Tuning the in-plane stress of TiCo2Ir (P4/mmm) by biaxial strain in the (110) plane

Runs with MACE-MPA-0 in MACE 0.3.16 are used to find the biaxial strain in the (110) plane at which TiCo2Ir (P4/mmm) reaches an in-plane stress of -2.102 GPa. A deviation of up to 0.400 GPa is accepted. Runs are possible only at -1, -0.5, +0.5 and +1 %.

First run: at +0.5 %, the value is 1.824 GPa. The current value is too high. The next setting follows from physics, because more stretching needs more tensile stress. We choose -1 %. It yields -3.827 GPa. A straight line through the two latest points suggests -0.54 %. Running at -0.5 %, as close as the settings allow, gives -1.883 GPa. This is within the tolerance of the target, -2.102 GPa. The search ends here, after three runs.